I want the strain along [0001] under uniaxial stress that brings the volume per atom of Mg2Cd3Te5 (R3m) to 34.89 Å³, within 0.03 Å³, and I find it through PET-MAD-S 1.6 calculations in UPET. Only the following settings can be used for a run: -2, -1, 0, +1 and +2 %.

The run at 0 % comes first and gives 34.58 Å³.

At this point the result was too low. It is known that stretching a crystal usually gives it more volume, so the next run used +2 % and gave 34.87 Å³.

The value is within the tolerance, which completes the search in two runs.